Target: a mean nearest-neighbour distance of 2.118 Å for TiPbSO2 (Amm2), within 0.001 Å. Setting: pressure. Method: PBE in Quantum ESPRESSO. The available settings are limited to 0, 4, 8 and 12 GPa.

The first run, at 0 GPa, gives 2.127 Å. 8 GPa comes next, because the value is too high and pressure usually brings the atoms closer together. This run gives 2.111 Å. Using a straight line through the two latest runs, the estimate is about 4.5 GPa. The nearest setting available is 4 GPa. Result: 2.119 Å. This is close enough to 2.118 Å, and the search ends.